We want the density of Zn2PBr (P3m1) to come to 4.28 g/cm³, within 0.03 g/cm³, and ask which share of Br replaced by Cl achieves this. The answer comes from PBEsol+D3(BJ) calculations in SIESTA 5.4.2. We can carry out runs at 0, 33.3, 66.7 and 100 % and at no other settings.

The first run, at 66.7 %, gives 4.07 g/cm³. We are below the target, and one run cannot show the way. A second run, at 33.3 %, gives 4.27 g/cm³. This result lies within the tolerance, which completes the search.